Search over strain along [0001] under uniaxial stress for a prescribed mean nearest-neighbour distance of TiMoC2 (R-3m)

The aim here is to find the strain along [0001] under uniaxial stress for which TiMoC2 (R-3m) has a mean nearest-neighbour distance of 2.165 Å, to within 0.001 Å. Calculations were carried out with VASP 6.6.1 at the r2SCAN level. Runs are available at -1.2, 0, +1.2 and +2.4 % and at no other settings.

We began at −1.2 %, which yields 2.160 Å. The current value is too low. As stretching a crystal usually moves its atoms apart, the appropriate next setting is +1.2 %, and this yields 2.169 Å. The last two values, joined by a straight line, point to about +0.1 %. Since 0 % is the closest available setting, it was used next and gives 2.164 Å. This meets the target within the tolerance, and the search is therefore complete.